The question is which of 14 films with (010) faces that contain phosphorus has a surface energy of 0.468 J/m², within 0.080 J/m². The surface energy is calculated with PBEsol in VASP, one candidate after the other.

The table lists the mean nearest-neighbour distance of each candidate from earlier calculations.

```
candidate          crystal structure    film  mean nearest-neighbour distance (Å)
In6Sb2AsP3(010)                   Cm  13.0 Å                               2.5900
GaIn4AsP4(010)                    Cm   6.2 Å                               2.4712
AlBPN(010)                        Cm   4.6 Å                               1.6944
Al2Ga2SbAsP2(010)                 Cm   8.0 Å                               2.3914
Al3GaSb3P(010)                    Cm  10.6 Å                               2.5023
TaNbP2(010)                     Imm2  10.0 Å                               2.4612
AlGaAsP(010)                  Pmc2_1   6.8 Å                               2.3729
AlGa2InP4(010)                    Cm   3.9 Å                               2.3145
In3Sb2P(010)                    Imm2  20.1 Å                               2.6425
Co2P(010)                       Pnma   3.5 Å                               2.1617
Al3Ga2As3P2(010)                  Cm   4.0 Å                               2.3335
Ga3Sb2P(010)                    Imm2  12.5 Å                               2.4520
Ga2In3AsP4(010)                 Imm2   8.1 Å                               2.4373
Al4AsP3(010)                      Cm   9.8 Å                               2.3550
```

The search relies on a rule for films with (010) faces that contain phosphorus. From earlier results, those with a larger mean nearest-neighbour distance mostly show a lower surface energy.

1. Candidate 1 is Al4AsP3(010), with a result of 0.935 J/m².
2. Too high. We pick a candidate with a larger mean nearest-neighbour distance, Al3GaSb3P(010) (2.5023 Å). The result is 0.611 J/m².
3. Linear estimate: a mean nearest-neighbour distance of about 2.5673 Å. Nearest remaining candidate: In6Sb2AsP3(010) (2.5900 Å). Result: 0.460 J/m².

This crystal meets the target of 0.468 J/m². The search ends here.